Biaxial strain in the (001) plane needed for a chosen mean nearest-neighbour distance in Sr2Sb2S3O2 (C2/m)

This entry tracks a search for the biaxial strain in the (001) plane that brings the mean nearest-neighbour distance of Sr2Sb2S3O2 (C2/m) to 2.319 Å, within 0.002 Å, using r2SCAN calculations in the unnamed plane-wave code. Bear in mind that we can only look at -2.4, -1.2, 0, +1.2 and +2.4 %, since those are the settings for which runs can be done here.

At 0 %, the starting point, the result is 2.326 Å. The value so far is too high. Since stretching a crystal usually moves its atoms apart, the next setting to try is −2.4 %, which gives 2.309 Å. From the last two runs, a linear estimate places the target at about −1.0 %. At −1.2 %, the closest available setting, the result is 2.318 Å. The search is finished: the result lies within the tolerance, reached in three runs.